The aim was to find, among 10 crystals that contain germanium, a crystal whose effective electron mass is 0.45 mₑ to within 0.02 mₑ. Each candidate was calculated separately using PBEsol in GPAW. Listed here is the minimum direct gap of each candidate, as obtained in earlier calculations.

```
candidate,minimum direct gap (eV)
ScTaGe2O6 (Fm-3m),1.650
GeSnO4 (Pmn2_1),0.974
SiGeSn2O8 (I-4),1.632
Cs4HfGeCl12 (R-3m),2.532
HfSi2GeO8 (C2),4.397
GeCO4 (Cc),4.301
SiGe2SnO8 (C2/m),1.828
PbGeO3 (C2/m),1.427
Hf2GeSnO8 (Cmm2),2.439
Ag2GePbSe4 (I-4),0.961
```

The choice of the next candidate is guided by earlier results for crystals that contain germanium, in which a larger minimum direct gap mostly coincided with a larger effective electron mass.

1. The calculation for SiGe2SnO8, the first candidate, gives 0.26 mₑ.
2. Since the result is below the target, I chose a crystal with a larger minimum direct gap, namely Cs4HfGeCl12 (2.532 eV), which gave 1.06 mₑ.
3. That is too high, so the next candidate should have a smaller minimum direct gap: Hf2GeSnO8, at 2.439 eV. It gave 0.41 mₑ.

After three runs, the search has not found a suitable crystal. The results and the guiding rule place the wanted minimum direct gap between 2.439 eV and 2.532 eV, yet no candidate left to try lies in that interval. The nearest value came from Hf2GeSnO8, with 0.41 mₑ.